Matching a chosen ionisation energy within films with (110) faces

The search covers 12 films with (110) faces, looking for an ionisation energy of 7.4 eV give or take 0.1 eV. Each candidate is calculated in turn, with LDA in SIESTA. Relaxation of the structures was done first, with PBE. Earlier calculations give the band gap of each candidate, as listed below.

\begin{tabular}{lrrr}
\hline
candidate & crystal structure & film & band gap (eV) \\
\hline
MgHf2IN3(110) & P4/mmm & 6.7 Å & 0.24 \\
SiC(110) & zinc blende & 9.3 Å, H-capped & 1.98 \\
Na2LiGaAs2(110) & Cmce & 13.9 Å & 0.60 \\
ZrHfO4(110) & I4\_1/a & 3.6 Å & 3.61 \\
MgSnAs2(110) & I-42d & 8.7 Å & 0.82 \\
GaSb(110) & zinc blende & 13.2 Å & 0.40 \\
CuBS2(110) & I-42d & 3.6 Å & 2.14 \\
Mg7Zn2O9(110) & – & 14 Å, Zn at the surface & 1.19 \\
MgO(110) & – & 14 Å, Mg at the surface & 2.11 \\
ZnCdSb4(110) & F222 & 4.6 Å & 0.24 \\
Sc2Si2O7(110) & C2/m & 15.4 Å & 3.81 \\
ScAuSn(110) & half-Heusler & 4.6 Å & 0.47 \\
\hline
\end{tabular}

For films with (110) faces, earlier results link a larger band gap with a higher ionisation energy in most cases. That trend steers the choice of candidate.

1. The first candidate is SiC(110), with an ionisation energy of 5.2 eV.
2. The result falls short. Choosing a larger band gap leads to ZrHfO4(110) (3.61 eV), which gives 6.5 eV.
3. Since the value is too low, Sc2Si2O7(110) is chosen for its larger band gap of 3.81 eV. Its result is 7.4 eV.

The crystal matches the target of 7.4 eV, so no further crystals need checking.